### Locating a required band gap among crystals of space group Cm that contain sulfur

Which of these 9 crystals of space group Cm that contain sulfur reaches a band gap of 0.810 eV, within 0.009 eV? Candidates are calculated singly with PBE in CP2K. A separate method, r2SCAN+D3(BJ), was used to relax the structures first.

The table below lists the mean atomic mass of each candidate, known in advance.

```
candidate   mean atomic mass (u)
WMoS4                      68.01
W2MoS6                     72.89
W3SeS5                     87.87
W2Mo2Se3S5                 79.73
WMo2Se3S3                  78.76
HfSeS                      96.51
WMo3Se7S                   88.05
Hf3Se5S                   106.93
PtSn2Se5S                  95.49
```

For crystals of space group Cm that contain sulfur, earlier results show that those with a higher mean atomic mass mostly have a smaller band gap, so the choice follows mean atomic mass.

The first candidate is Hf3Se5S, with a band gap of 0.685 eV.

This is too low, so a crystal with a lower mean atomic mass comes next: PtSn2Se5S, with a mean atomic mass of 95.49 u. It gives 0.927 eV.

The last two results, on a straight line, meet the target at a mean atomic mass of about 101.02 u. Nearest among those left: HfSeS, 96.51 u, giving 0.779 eV.

The results so far and the rule guiding the search place the mean atomic mass of the wanted crystal between 95.49 u and 96.51 u. No untried candidate lies in this range, so the search ends without a match. The closest result was that of HfSeS, at 0.779 eV.